Find the strain along [100] under uniaxial stress for which the minimum direct gap of AlInAsP (Pmm2) equals 0.99 eV, within 0.01 eV. The calculations use PBEsol and run in SIESTA. A calculation is possible at -2, -1, 0, +1 and +2 %, but at no other setting.

The first run is at +2 %. It gives 1.14 eV. Since the first run sits at the end of the range and gives a value that is too high, only one direction is open. We try 0 %. This gives 1.09 eV. The last step went the right way, but not far enough. So the next run is at -1 %, further on. It gives 1.05 eV. Fit a straight line to the last two points. The target falls at about -2.5 %. So the next run is at -2 %. It gives 0.99 eV. That is within the tolerance, and no further run is needed.